Calculations with CHGNet 0.3.0 in the chgnet package determine which biaxial strain in the (001) plane brings the density of BaSrTi2O6 (P4mm) to 5.372 g/cm³, within 0.005 g/cm³. For this search, runs are limited to -1.5, 0, +1.5 and +3 %.

A first calculation at +3 % gives 5.240 g/cm³.

So far the result is too low. It is known that stretching a crystal usually lowers its density. The next setting is therefore 0 %, and it yields 5.358 g/cm³.

Still short of the target, so the setting is pushed further to -1.5 %. Result: 5.384 g/cm³.

No available setting meets the target. The neighbouring settings -1.5 % and 0 % give results on either side of 5.372 g/cm³, both outside the tolerance. Closest is -1.5 %, with 5.384 g/cm³. Linear interpolation between the two places the target at about -0.8 %.